At which pressure does the lattice parameter a of CuAg2Sn (P3m1) come to 3.028 Å, within 0.006 Å? I tried to answer this with PET-OMat-S calculations in UPET. The settings available to me were limited to 0, 2.5, 5 and 10 GPa.

At 0 GPa, the result is 3.100 Å. So far the value was too high. It is well established that pressure usually shortens the lattice parameters, so the next setting to try was 2.5 GPa, and it gave 3.060 Å. A straight line through the last two runs reaches the target at about 4.5 GPa. The nearest setting available is 5 GPa, and it gives 3.030 Å. That result lies within the tolerance, so three runs were all it took.